Finding the biaxial strain in the (0001) plane at which TiNbAl2Ru4 (R-3m) reaches a target in-plane stress

The question addressed here is the biaxial strain in the (0001) plane needed for the in-plane stress of TiNbAl2Ru4 (R-3m) to reach 2.2 GPa within 0.4 GPa. It is answered by r2SCAN calculations run in the unnamed code. Calculations are available only at -1, -0.5, +0.5 and +1 %.

At +1 %, the starting point, the value is 3.9 GPa. So far the value is too high. It is known that more stretching needs more tensile stress. The next run accordingly used -0.5 % and obtained -2.0 GPa. A linear estimate from the last two runs places the target near +0.57 %. The closest setting that can be used is +0.5 %, and it yields 2.0 GPa. This meets the target 2.2 GPa within the tolerance, and no further run is needed.